To find the share of F replaced by O that brings the density of Ag2F (CdI2 type) to 9.07 g/cm³ (within 0.02 g/cm³), I ran a series of PBEsol calculations in VASP. The only settings I can do runs at are 0, 25, 50, 75 and 100 %.

I started at 25 % and got 9.13 g/cm³.

The value is above the target, and with a single point I can't tell the direction, so I tried 50 % next, which gives 9.20 g/cm³.

From a linear estimate on the last two runs, the target should be at about 4 %. I went with 0 %, the nearest option, and it gives 9.06 g/cm³.

With 9.06 g/cm³ at 0 %, the target of 9.07 g/cm³ is met after three runs.